The pressure at which SrCl2 (fluorite) attains a given linear thermal expansion coefficient at 300 K

At what pressure does the linear thermal expansion coefficient at 300 K of SrCl2 (fluorite) come to 18.7 ×10⁻⁶/K, within 0.2 ×10⁻⁶/K? This is settled by calculations with PBEsol in Quantum ESPRESSO 7.5. No settings other than 0, 0.5, 1 and 1.5 GPa were accessible to the calculations.

The initial run at 0.5 GPa yields 21.6 ×10⁻⁶/K. The value exceeds the target, and the way to go is not yet known. A run at 1.5 GPa gives 18.7 ×10⁻⁶/K. This lies within the tolerance, and the search ends after two runs.